Among 10 crystals of the CdI2 type, one with a linear thermal expansion coefficient at 300 K of 17 ×10⁻⁶/K (within 1 ×10⁻⁶/K) is sought. Candidates are calculated one after the other with PBEsol in VASP 6.6.1.

Earlier calculations provide Debye temperature for all candidates, as summarised below.

| candidate | elastic Debye temperature (K) |
|---|---|
| PtRu2 | 454 |
| CaSi2 | 433 |
| Ag2O | 247 |
| Ta2C | 433 |
| IrRu2 | 530 |
| BaSi2 | 342 |
| Ag2F | 223 |
| V2C | 597 |
| Ag2H | 218 |
| Al2Cu | 480 |

Previous results on crystals of the CdI2 type were used as a guide. For these, a higher Debye temperature has mostly been accompanied by a smaller linear thermal expansion coefficient at 300 K. A first calculation for CaSi2 yields 12 ×10⁻⁶/K. To bring the result up, Ag2O was tried, having a lower Debye temperature of 247 K. It gives 18 ×10⁻⁶/K. This crystal is thus the one that was sought, found after two runs.